## Setting the minimum direct gap of B3AsP2 (Pmm2) by pressure

This search uses PBEsol in VASP 6.6.1 to find out at which pressure the minimum direct gap of B3AsP2 (Pmm2) comes to 1.070 eV, within 0.007 eV. The available settings are limited to 0, 4, 8 and 16 GPa.

Run one is at 0 GPa and comes out at 1.147 eV.

Run one used an extreme setting, and its value was too high. That leaves settings on one side only, and 8 GPa comes next, giving 1.073 eV. This is close enough to 1.070 eV, and the search ends.